Tuning Sc2TiPbO6 (R32) to a target mean nearest-neighbour distance by way of the pressure

For Sc2TiPbO6 (R32), the pressure is varied until the mean nearest-neighbour distance is 1.960 Å within 0.001 Å. Each run is a PET-MAD-S 1.6+D3(BJ) calculation in UPET 0.3.1. Runs are possible only at 0, 3, 6 and 9 GPa.

First run at 0 GPa gives 1.967 Å. Pressure usually brings the atoms closer together. With the current value too high, that points to 3 GPa, which gives 1.961 Å. With 1.961 Å at 3 GPa, the search ends after two runs.